Biaxial strain in the (100) plane required for a target maximum zone-centre phonon frequency without LO shift in Si2N2O (Cmc2_1)

Calculations with PBEsol in VASP 6.6.1 determine the biaxial strain in the (100) plane at which Si2N2O (Cmc2_1) has a maximum zone-centre phonon frequency without LO shift of 1062.9 cm⁻¹, to within 0.6 cm⁻¹. Runs are available only at 0, +1, +2 and +3 %.

Run 1 at 0 % yields 1059.3 cm⁻¹. The first run used the setting at one end of the range, and its value came out too low. That leaves only the settings on one side, so +2 % is tried next. It gives 1067.7 cm⁻¹. From a straight line through the two latest results, the target is expected near +0.9 %. At +1 %, the nearest setting available, the result is 1063.2 cm⁻¹. The target was 1062.9 cm⁻¹. This result is within tolerance, and the search stops here.